Choosing among crystals that contain tellurium to match a set mean nearest-neighbour distance

We want to find, among 10 crystals that contain tellurium, one with a mean nearest-neighbour distance of 2.75 Å, give or take 0.02 Å. Candidates are calculated one after another with PBEsol in VASP. The following table lists the candidates together with their mean atomic mass, known beforehand.

| candidate | mean atomic mass (u) |
|---|---|
| Sn5Pb3Te4Se2S2 (P1) | 121.7 |
| MgSn2PbTe4 (Imma) | 122.4 |
| Pb6TeSe2S3 (C2/m) | 135.4 |
| MnGeTeSe (R3m) | 83.5 |
| Mg2ZnTe3 (P-3m1) | 82.8 |
| TiNiTe4 (P2/m) | 102.8 |
| Ge2Te6C (C222) | 102.5 |
| Cu3BiTe4 (Fmm2) | 113.8 |
| Ga2TeS (P4/mmm) | 74.8 |
| BiSbTe (P3m1) | 152.8 |

In earlier work on crystals that contain tellurium, the mean nearest-neighbour distance has generally been larger where the mean atomic mass is higher, so we pick candidates with that in mind.

A first calculation, for BiSbTe, yields a mean nearest-neighbour distance of 3.03 Å.

The result is too high. Choosing a lower mean atomic mass, we take MgSn2PbTe4, whose mean atomic mass is 122.4 u, and get 3.08 Å.

With MgSn2PbTe4, the result moves further from the target rather than closer, so the mean atomic mass alone cannot guide the search. We keep going. Since the value is too high, a crystal with a lower mean atomic mass comes next. That is Mg2ZnTe3, at 82.8 u, and it yields 2.90 Å.

Too high, then, so we look for a lower mean atomic mass and pick Ga2TeS (74.8 u). The result is 2.76 Å.

The result meets the target of 2.75 Å, so this is the crystal we wanted.